### Finding the share of Sn replaced by Ge that gives MgSn5O6 (single layer) the wanted lattice parameter a

Goal: find the share of Sn replaced by Ge at which the lattice parameter a of MgSn5O6 (single layer) is 5.4652 Å, give or take 0.0100 Å. The calculations are done with MACE-MPA-0 in MACE 0.3.16. The available settings are 0, 20, 60, 80 and 100 %, and no others can be run.

Starting at 60 %, we get 5.3075 Å. That is too low, and from one run we cannot tell which way to go, so the second run is at 80 %. It gives 5.2631 Å.

Wrong direction. We go to the other side instead, at 0 %, and get 5.4846 Å. The target sits between 0 % and 60 %, so we go to 20 % and get 5.4368 Å. No setting hits the target here. 0 % and 20 % sit next to each other and their results bracket 5.4652 Å, yet both miss the tolerance. The nearest one is 0 %, at 5.4846 Å, and interpolating linearly between them puts the target at roughly 8 %.

Below is the complete run log for this search, in the order the runs were made.

| share replaced (%) | a (Å) |
|---|---|
| 60 | 5.3075 |
| 80 | 5.2631 |
| 0 | 5.4846 |
| 20 | 5.4368 |